### The pressure at which Al3Ga3WO12 (R3) reaches a target density

The task: find the pressure at which Al3Ga3WO12 (R3) has a density of 5.985 g/cm³, to within 0.010 g/cm³. We compute with PBE in CP2K. Only 0, 3, 6 and 9 GPa are available as settings for the runs.

At 0 GPa, the first calculation yields 5.902 g/cm³. We know that pressure raises the density. With the current value too low, this points to 6 GPa, which yields 6.071 g/cm³. The linear estimate from the last two runs points to about 2.9 GPa. We run at 3 GPa, the closest available setting, and obtain 5.989 g/cm³. This matches the target 5.985 g/cm³ within the tolerance, so no further run is needed. The search uses three runs.

Here are all the runs from the steps above, listed in the order in which they run.

| pressure (GPa) | density (g/cm³) |
|---|---|
| 0 | 5.902 |
| 6 | 6.071 |
| 3 | 5.989 |